# Screening crystals of four elements for a prescribed bulk modulus

We search 16 crystals of four elements for a bulk modulus of 41 GPa within 7 GPa. The bulk modulus of each candidate is calculated separately with MACE-MPA-0 in MACE 0.3.16. Earlier calculations provide the mean nearest-neighbour distance for every candidate. The following table collects these values.

```json
[
  {"candidate": "Ga3InSbP3 (R3m)", "mean nearest-neighbour distance (Å)": 2.4710},
  {"candidate": "Sr2CaPbO (P4/mmm)", "mean nearest-neighbour distance (Å)": 2.7412},
  {"candidate": "TiTaSi3Ge (C2)", "mean nearest-neighbour distance (Å)": 2.5927},
  {"candidate": "Al5SbAs5P (Cm)", "mean nearest-neighbour distance (Å)": 2.4586},
  {"candidate": "GaIn2Cu3O6 (P-3m1)", "mean nearest-neighbour distance (Å)": 1.9327},
  {"candidate": "In4TeSeO4 (C2/m)", "mean nearest-neighbour distance (Å)": 2.3178},
  {"candidate": "InAgGe2O6 (R-3)", "mean nearest-neighbour distance (Å)": 2.0209},
  {"candidate": "ZrHfNiP (Pm)", "mean nearest-neighbour distance (Å)": 2.4945},
  {"candidate": "ZrHf2Ti3N6 (Cm)", "mean nearest-neighbour distance (Å)": 2.1345},
  {"candidate": "Zr2TiSiO8 (C2/m)", "mean nearest-neighbour distance (Å)": 1.8962},
  {"candidate": "BiSbTe2S (Cm)", "mean nearest-neighbour distance (Å)": 2.9358},
  {"candidate": "Cr4InCuS8 (F-43m)", "mean nearest-neighbour distance (Å)": 2.3994},
  {"candidate": "Na2BiSbO4 (C2)", "mean nearest-neighbour distance (Å)": 2.1508},
  {"candidate": "NaGa2AgTe4 (I-4)", "mean nearest-neighbour distance (Å)": 2.7355},
  {"candidate": "Na2ReMoO6 (R-3)", "mean nearest-neighbour distance (Å)": 2.0275},
  {"candidate": "SrTiAl2O6 (P4/mmm)", "mean nearest-neighbour distance (Å)": 1.9784}
]
```

We rely on a trend found in earlier results for crystals of four elements. A larger mean nearest-neighbour distance there mostly comes with a lower bulk modulus. This trend informs which candidate to try.

For Na2ReMoO6, the first candidate, the bulk modulus is 117 GPa.

The value lies above the target. The next choice is Cr4InCuS8, with a larger mean nearest-neighbour distance of 2.3994 Å. It gives 82 GPa.

Drawing a straight line through the last two results gives a mean nearest-neighbour distance near 2.8351 Å. Sr2CaPbO, with a mean nearest-neighbour distance of 2.7412 Å, is the nearest candidate left and yields 47 GPa.

With 47 GPa, Sr2CaPbO meets the target of 41 GPa. The search took three runs.